### Matching a required density within crystals of space group C2/m

Which of 11 crystals of space group C2/m has a density of 5.396 g/cm³, to within 0.200 g/cm³? Each candidate is calculated in turn with PBEsol in VASP. Each candidate's mean atomic mass is available beforehand and is given in the table.

<table>
<tr><th>candidate</th><th>mean atomic mass (u)</th></tr>
<tr><td>Hg2Pb3Te5</td><td>166.1</td></tr>
<tr><td>LiCu7O4</td><td>43.0</td></tr>
<tr><td>BaSr3Li4P4</td><td>46.0</td></tr>
<tr><td>HfMoN2O2</td><td>55.7</td></tr>
<tr><td>W2Si3Ge</td><td>87.4</td></tr>
<tr><td>Ti4CN3</td><td>30.7</td></tr>
<tr><td>Ag2Au3Sn</td><td>154.2</td></tr>
<tr><td>Sb4N3F3</td><td>58.6</td></tr>
<tr><td>Ca2TiPtO6</td><td>41.9</td></tr>
<tr><td>Ti2TaNbO8</td><td>41.5</td></tr>
<tr><td>SiGe2</td><td>57.8</td></tr>
</table>

The choice is guided by earlier results for crystals of space group C2/m: in these, the density is mostly higher where the mean atomic mass is higher.

The first calculation, for W2Si3Ge, gives a density of 10.551 g/cm³.

This is too high, so a crystal with a lower mean atomic mass is tried next: Ti4CN3, whose mean atomic mass is 30.7 u. It gives 5.394 g/cm³.

The search is complete after two runs, as this is the crystal sought.